The question is which biaxial strain in its plane brings the film height of BiSbTe2Se (single layer) to 7.135 Å, within 0.010 Å. Calculations with PBE in the unnamed plane-wave code answer it. Runs are possible only at -1, 0, +1 and +2 %.

Run one is at 0 %. It gives 7.205 Å. The value exceeds the target. One run cannot show which way to go. A second run at −1 % gives 7.272 Å. A straight line through the last two runs reaches the target near +1.0 %. The nearest available setting is +1 %. It gives 7.139 Å. This is within the tolerance. The search ends.